Suppose we want a crystal with a mean nearest-neighbour distance of 2.484 Å, give or take 0.030 Å, among 11 crystals of space group P-3m1 that contain tungsten. We calculate the mean nearest-neighbour distance of the candidates one by one with PBE, using Quantum ESPRESSO.

For each candidate we already know the mean atomic mass, as the following table shows.

\begin{tabular}{lr}
\hline
candidate & mean atomic mass (u) \\
\hline
HfWN2 & 97.59 \\
TiWN2 & 64.93 \\
RuW2 & 156.25 \\
ZrWN2 & 75.77 \\
TaWN2 & 98.20 \\
W2MoO9 & 50.64 \\
NbWMo & 124.23 \\
Co2NiW3 & 121.35 \\
VWN2 & 65.70 \\
Cr2WMoN4 & 54.98 \\
TaW2 & 182.88 \\
\hline
\end{tabular}

For crystals of space group P-3m1 that contain tungsten, earlier results show that the mean atomic mass and the mean nearest-neighbour distance mostly rise together, so that a higher mean atomic mass goes with a larger mean nearest-neighbour distance. We used this trend to pick the next candidate.

The calculation for NbWMo, the first candidate, gives 2.774 Å.

That is too high. The next candidate should have a lower mean atomic mass, so we choose ZrWN2, with 75.77 u, and obtain 2.227 Å.

If the result changes linearly with the mean atomic mass through the last two points, the target lies at about 98.54 u. We therefore take TaWN2, whose mean atomic mass of 98.20 u is the closest left, and get 2.209 Å.

The result for TaWN2 does not fit the rule of thumb, since it lies further from the target than before. More than the mean atomic mass must play a part, so we keep searching. Since we are below the target, we look for a higher mean atomic mass. For Co2NiW3 it is 121.35 u, and the result is 2.496 Å.

This crystal fulfils the target of 2.484 Å. It is the one we were looking for, found after four runs.